The volume per atom of Ga2In3Sb4As (R3m) should come to 30.34 Å³, within 0.05 Å³. I searched for the biaxial strain in the (0001) plane that does this, using PBEsol in VASP. We can only run it at -2.4, -1.6, -0.8 and 0 %.

I began with a run at 0 %. It came out at 31.04 Å³. The value is too high. From physics, stretching a crystal usually gives it more volume. So the next run uses -1.6 %. The result is 30.34 Å³. This lies within the tolerance of the target. The search took two runs.